Search over biaxial strain in the (0001) plane for a wanted band gap of BN (P-6m2)

What biaxial strain in the (0001) plane brings the band gap of BN (P-6m2) to 6.273 eV, within 0.020 eV? This was settled by calculations with PBE0@PBE, using GPAW 26.7.0. The crystal structures had been relaxed with rev-vdW-DF2 before these calculations were made. Calculations are restricted to the settings -3, -1.5, 0, +1.5 and +3 %, and no others can be run.

At 0 %, the first run gave 6.363 eV.

Too high a value was obtained, and one run does not show which way to go. A second run at +1.5 % gave 6.276 eV.

The target of 6.273 eV is met within the tolerance, so no further runs were needed.